# Selection of a crystal with a specified degree of spin polarisation near the Fermi level from crystals that contain lanthanum

The aim was to identify, among 13 crystals that contain lanthanum, a crystal whose degree of spin polarisation near the Fermi level equals 97.9 % to within 3.0 %. Calculations at the r2SCAN level were run with VASP 6.6.1 for one candidate at a time. The calculations were based on structures relaxed in advance with PBEsol.

The table below gives the previously known mean atomic mass of each candidate.

| candidate | structure | mean atomic mass (u) |
|---|---|---|
| LaRu3Pb2 | P6/mmm | 143 |
| La2NiO4 | I4/mmm | 57 |
| La2GaRuO6 | P4/mmm | 54 |
| La3Mn3Al2C2 | P-4m2 | 66 |
| KLaNbRuO6 | F-43m | 47 |
| LaMnGa2 | P4/mmm | 83 |
| LaGdAu4 | F-43m | 181 |
| LaSmCl6 | P-6 | 63 |
| KLaRu2O6 | P4/mmm | 48 |
| LaMnRuSi2 | I-4m2 | 70 |
| La2TiNiO6 | P4/mmm | 48 |
| La2TiGaO6 | P4/mmm | 49 |
| LaMnAu2 | P4/mmm | 147 |

Earlier results for crystals that contain lanthanum show that those with a higher mean atomic mass mostly have a lower degree of spin polarisation near the Fermi level. This is used to guide the choice of candidates.

La2NiO4 was calculated first, yielding a degree of spin polarisation near the Fermi level of 67.0 %.

The value falls short of the target. Accordingly, KLaNbRuO6, whose mean atomic mass is lower at 47 u, was calculated next and yielded 99.5 %.

The target of 97.9 % is thus met within the tolerance, and the search is concluded after two runs.